Calculations with r2SCAN in the unnamed code determine at which biaxial strain in its plane the maximum zone-centre phonon frequency without LO shift of ZrTiTe2Se2 (single layer) comes to 268.95 cm⁻¹ within 1.00 cm⁻¹. The available settings are limited to 0, +0.75, +1.5 and +3 %.

At 0 %, the first calculation yields 278.68 cm⁻¹.

Because the first run already sits at the end of the available range and its result is too high, the search continues on the one remaining side with +1.5 %, which yields 269.48 cm⁻¹.

The result meets the target of 268.95 cm⁻¹ within the tolerance, so the search stops after two runs.